We look for a crystal with a transverse speed of sound of 1.543 km/s, give or take 0.100 km/s, among 12 crystals of three elements. The calculations use optB88-vdW in CP2K 2026.2 and are done for one candidate at a time.

The table below lists the volume per atom for each candidate, taken from earlier calculations.

| candidate | structure | volume per atom (Å³) |
|---|---|---|
| LaSc3As4 | Pm-3m | 23.5 |
| LiTaTe2 | P6_3/mmc | 23.2 |
| LiAlS2 | R-3m | 16.0 |
| Rb4I3Br | Pm-3m | 47.5 |
| GaBP2 | P-4m2 | 16.1 |
| InBSb2 | R3m | 27.5 |
| KZnBi | P4/nmm | 31.8 |
| Ti3AuC | Pm-3m | 14.6 |
| KNbCl6 | F-43m | 29.1 |
| YGaN2 | P-4m2 | 15.0 |
| TiPdSn | half-Heusler | 20.3 |
| TaVMo | P3m1 | 15.8 |

Earlier calculations on crystals of three elements show that the transverse speed of sound mostly decreases as the volume per atom increases. This rule, which we apply only to crystals of three elements, guides the choice.

For the first candidate, KZnBi, we obtain a transverse speed of sound of 1.333 km/s. The value falls short, which points to a crystal with a smaller volume per atom. For KNbCl6 (volume per atom 29.1 Å³) the calculation yields 1.581 km/s. That matches the target of 1.543 km/s, and the search is complete.